### Finding the pressure that gives BaTi2PbO6 (Amm2) the wanted band gap

We want the pressure at which BaTi2PbO6 (Amm2) has a band gap of 3.274 eV, within 0.030 eV. The calculations for this are done with HSE06 in VASP 6.6.1. A different method, PBEsol, was used earlier to relax the crystal structures. We can only run the calculations at the following settings: 0, 5, 10 and 20 GPa. Values in between are not available.

For a start, we try 10 GPa, which gives 3.118 eV. This value is below the target. With only one run, we cannot yet tell which direction helps, so we try 20 GPa next and get 2.971 eV. The linear estimate from the last two runs is about −0.6 GPa. The closest setting we can use is 0 GPa, which gives 3.488 eV. Between 0 GPa and 10 GPa the value passes the target, so we run at 5 GPa next and get 3.259 eV. We have hit the target of 3.274 eV closely enough, so no more runs are needed. In total the search took four runs. Between the runs, the value should pass 3.274 eV at about 4.67 GPa, if we interpolate.

Here are all the runs from this walkthrough, shown in the order we ran them.

| pressure (GPa) | band gap (eV) |
|---|---|
| 10 | 3.118 |
| 20 | 2.971 |
| 0 | 3.488 |
| 5 | 3.259 |